**Determination of the strain along [0001] under uniaxial stress that sets the density of ZnSiO3 (R32)**

At which strain along [0001] under uniaxial stress does the density of ZnSiO3 (R32) come to 4.99 g/cm³, to within 0.01 g/cm³? Calculations with PBE in VASP are used to find out. Only the settings 0, +1.2, +2.4 and +3.6 % can be run.

The first run, at +2.4 %, gives 5.03 g/cm³. Stretching a crystal usually lowers its density, and the value so far is too high. The next run accordingly uses +3.6 % and yields 4.99 g/cm³. The deviation from the target is within the tolerance, which ends the search.